Pressure as a control parameter for the density of InN (wurtzite)

At which pressure does the density of InN (wurtzite) come to 7.01 g/cm³, within 0.01 g/cm³? This is determined from PBE+D3(BJ) calculations carried out in VASP 6.6.1. Only the settings 0, 1.5, 3 and 4.5 GPa are accessible to the calculations.

The initial run is made at 0 GPa and yields 6.79 g/cm³. The current value is too low. It is known that pressure raises the density. The search therefore moves to 3 GPa, which yields 6.94 g/cm³.

From a linear estimate based on the last two runs, the target lies at about 4.4 GPa. The next run is therefore made at 4.5 GPa, the nearest available setting, and gives 7.01 g/cm³. With this result inside the tolerance, the search ends.